Among 11 crystals of four elements, we look for one whose Debye temperature equals 160.48 K within 8.00 K. SevenNet calculates the Debye temperature at the SevenNet-0 level for one candidate at a time. Earlier calculations supply the mean nearest-neighbour distance for every candidate. The table collects these values.

```
candidate	mean nearest-neighbour distance (Å)
CaTa2SnO7 (Imma)	2.078
HfTa2Nb4N7 (C2/m)	2.193
Si5Ge3PbC3 (Cm)	2.066
TaNbAsP (Pm)	2.548
TiAlCoIr (P4mm)	2.555
La2LuAlO6 (C2/m)	2.057
ZnInNiSb (P3m1)	2.587
AlGaCu2O4 (Imm2)	1.897
CoPt2RuSi4 (Pm)	2.400
Mn3Al6NiCu2 (P2/m)	2.550
Sr2TiNbO6 (P4/mmm)	2.167
```

The choice draws on earlier results for crystals of four elements: where the mean nearest-neighbour distance is larger, the Debye temperature is mostly lower.

The first calculation, for Mn3Al6NiCu2, returns a Debye temperature of 393.05 K. That is too high, so the next candidate has a larger mean nearest-neighbour distance: ZnInNiSb, at 2.587 Å. It gives 164.66 K. That result matches the target within the tolerance, and this crystal is the one the search looks for.